## Finding the strain along [001] under uniaxial stress that gives SnO2 (rutile) its target volume per atom

This part of the work searches over strain along [001] under uniaxial stress for SnO2 (rutile) until its volume per atom matches 12.312 Å³ to within 0.010 Å³, using PBEsol calculations in VASP 6.6.1. Only -3, -1.5, 0, +1.5 and +3 % are open to us as settings for the runs.

Starting from 0 %, we get 12.214 Å³. So far the result is too low. Since stretching a crystal usually gives it more volume, we moved to +1.5 % next, and that gave 12.262 Å³.

The linear estimate from the two most recent runs is about +3.1 %, so we went to the nearest available setting, +3 %. That gives 12.311 Å³. That result falls inside the tolerance, which completes the search.

For reference, the full set of runs follows in the order they were carried out.

```
strain (%)  volume per atom (Å³)
0                         12.214
1.5                       12.262
3                         12.311
```